For CsGa7 (R-3m), the mean nearest-neighbour distance depends on the strain along [0001] under uniaxial stress. Runs with PBEsol in VASP find the strain along [0001] under uniaxial stress that gives 2.719 Å, within 0.001 Å. The available settings are -1, 0, +1 and +2 %. No other setting can be run.

First run at 0 %. Result: 2.704 Å.

The value is too low. We know that stretching a crystal usually moves its atoms apart. So we move to +1 %. The result is 2.714 Å.

The step helped, but more is needed. At +2 %, the run gives 2.719 Å.

The target 2.719 Å is met within the tolerance. The search ends here.